# Tuning the volume per atom of SrMnCO2 (Pmmm) through the strain along [100] under uniaxial stress

The question was at which strain along [100] under uniaxial stress the volume per atom of SrMnCO2 (Pmmm) reached 11.254 Å³, within 0.010 Å³. We answered it with PBEsol calculations in VASP. We could run the calculations at -1, 0, +1 and +2 % and at no other settings.

The search began at 0 %, which gave 11.313 Å³. Stretching a crystal usually gives it more volume. The value so far was too high, so this fixed the side to search. We ran −1 % and obtained 11.247 Å³. This was within the tolerance. The search stopped. An interpolation between the runs placed exactly 11.254 Å³ at about −0.89 %.